To find the biaxial strain in the (0001) plane at which GaN (wurtzite) has a density of 6.106 g/cm³ (within 0.010 g/cm³), I ran PBE+D3(BJ) calculations in SIESTA 5.4.2. Calculations can only be done at -1.5, -0.75, 0, +0.75 and +1.5 %.

Starting at 0 %, the result is 5.965 g/cm³. So far the value is too low. The next setting follows from the fact that stretching a crystal usually lowers its density, which points to -0.75 %. Its result is 6.034 g/cm³. A linear estimate from the last two points puts the target near -1.53 %. The closest setting that can be run is -1.5 %, and it gives 6.105 g/cm³. With this result inside the tolerance, the search is complete after three runs.